This memo describes a search for the pressure at which CdGeAsN (P3m1) has a volume per atom of 18.918 Å³, with a tolerance of 0.030 Å³. The calculations use PBEsol in VASP. Only the following settings can be evaluated: 0, 1, 2 and 3 GPa.

An initial run is made at 0 GPa and gives 19.384 Å³.

With the result too high, the next setting is chosen on the side indicated by physics: pressure lowers the volume per atom. The run at 2 GPa returns 18.923 Å³. The result agrees with the target of 18.918 Å³ within the tolerance, so no further runs are needed.